Target: a band gap of 3.766 eV, within 0.200 eV, for one of 12 crystals that contain oxygen. Calculations are done one at a time with RS-DDH in the unnamed code. Before these calculations, all structures had been relaxed using r2SCAN.

For each candidate the table gives the mean atomic mass, which is known beforehand.

```
candidate	mean atomic mass (u)
MgO2 (Pa-3)	18.77
MgAl2O4 (spinel)	20.32
Y2InCu3O6 (C2/m)	48.27
BaSnO3 (cubic perovskite)	60.81
TaInO4 (P2/c)	59.96
MgSnO3 (Cmcm)	38.20
InCuO2 (R-3m)	52.59
Ba2CuO2F (R-3m)	64.87
TaNbGa2O8 (Cm)	45.11
BaSrO4 (Cmmm)	48.16
ZnGeO3 (R-3)	37.20
NbGaO4 (C2/m)	37.77
```

Guide for the choice: in earlier results for crystals that contain oxygen, a higher mean atomic mass mostly comes with a smaller band gap.

1. The first calculation, for MgAl2O4, gives 8.789 eV.
2. Since the value is too high, a crystal with a higher mean atomic mass is chosen next. This is BaSnO3, with 60.81 u, and it gives 3.051 eV.
3. Linear estimate: target at a mean atomic mass near 55.76 u. Of the remaining candidates, InCuO2 at 52.59 u comes closest. Result: 2.027 eV.
4. The rule of thumb fails for InCuO2: its result lies further off. The mean atomic mass is only a rough guide. To bring the value up, MgSnO3 is chosen (mean atomic mass 38.20 u, lower). Result: 4.603 eV.
5. By a straight-line estimate the target lies at a mean atomic mass of about 42.88 u. Next is TaNbGa2O8 (45.11 u), the closest left: 5.974 eV.
6. TaNbGa2O8 does not fit the trend and moves the value away from the target. The mean atomic mass cannot be the whole story. To bring the value down, Y2InCu3O6 is chosen (mean atomic mass 48.27 u, higher). Result: 3.659 eV.

Close enough to 3.766 eV, so this crystal is the answer. Stopped after six runs.